# Finding the pressure that gives HfTi3Si4 (Pmmm) its target lattice parameter b

For HfTi3Si4 (Pmmm), we are looking for the pressure that gives a lattice parameter b of 3.812 Å within 0.001 Å. Each run is an r2SCAN calculation in VASP 6.6.1. We can carry out the calculations at 0, 2.5, 5 and 7.5 GPa, and at no other settings.

Starting from 0 GPa, we get 3.832 Å.
Our current value is too high, and pressure usually shortens the lattice parameters. That tells us which side to search, so the next setting was 5 GPa, giving 3.812 Å.
With that inside the tolerance, we can stop. The search used two runs altogether.